Finding the pressure at which MgGeO3 (P4mm) reaches a target lattice parameter c

At which pressure the lattice parameter c of MgGeO3 (P4mm) comes to 4.646 Å, within 0.002 Å, is settled here by calculations with revPBE+D3(BJ) in Quantum ESPRESSO 7.5. Within this work, runs are possible at 0, 0.5, 1 and 1.5 GPa and at no other settings.

The first run, at 0 GPa, gives 4.657 Å.

It is known that pressure usually shortens the lattice parameters. With the present value too high, the next run therefore uses 1 GPa, which yields 4.634 Å.

The last two runs, joined by a straight line, place the target at about 0.48 GPa. At 0.5 GPa, the nearest setting to that, the result is 4.645 Å.

Here the tolerance is met, and the search stops after three runs in total.